Goal: among 11 crystals of two elements, find one with an elastic constant C44 of 18.9 GPa (tolerance 3.0 GPa). Each candidate is calculated separately in GPAW at the WC level. Earlier calculations give the mean nearest-neighbour distance of each candidate:

```json
[
  {"candidate": "Ti3Sn", "structure": "Cu3Au type", "mean nearest-neighbour distance (Å)": 2.91},
  {"candidate": "BP", "structure": "wurtzite", "mean nearest-neighbour distance (Å)": 1.95},
  {"candidate": "TaGe", "structure": "rock salt", "mean nearest-neighbour distance (Å)": 2.61},
  {"candidate": "BaSe", "structure": "rock salt", "mean nearest-neighbour distance (Å)": 3.28},
  {"candidate": "GaAs", "structure": "wurtzite", "mean nearest-neighbour distance (Å)": 2.46},
  {"candidate": "GaP", "structure": "wurtzite", "mean nearest-neighbour distance (Å)": 2.37},
  {"candidate": "InP", "structure": "zinc blende", "mean nearest-neighbour distance (Å)": 2.54},
  {"candidate": "LiAu", "structure": "CsCl type", "mean nearest-neighbour distance (Å)": 2.67},
  {"candidate": "BaS", "structure": "rock salt", "mean nearest-neighbour distance (Å)": 3.18},
  {"candidate": "ZnCu", "structure": "CsCl type", "mean nearest-neighbour distance (Å)": 2.53},
  {"candidate": "Mg2Sn", "structure": "antifluorite", "mean nearest-neighbour distance (Å)": 2.92}
]
```

Among crystals of two elements, a larger mean nearest-neighbour distance mostly goes with a lower elastic constant C44, according to earlier results. The choice follows this. For GaAs, taken first, the elastic constant C44 is 33.1 GPa. The result is above target. Next comes TaGe, whose mean nearest-neighbour distance is larger at 2.61 Å, and it gives 27.8 GPa. Drawing a straight line through the two latest points gives a mean nearest-neighbour distance of roughly 2.86 Å. Ti3Sn, with 2.91 Å, is nearest and yields 87.8 GPa. For Ti3Sn the value went the wrong way. The mean nearest-neighbour distance alone does not decide the outcome. To bring the value down, BaSe is chosen (mean nearest-neighbour distance 3.28 Å, larger). Result: 15.5 GPa. The last two results, joined by a straight line, point to a mean nearest-neighbour distance of about 3.26 Å. Taking BaS, at 3.18 Å, gives 18.4 GPa. Match found. The search ends with this crystal.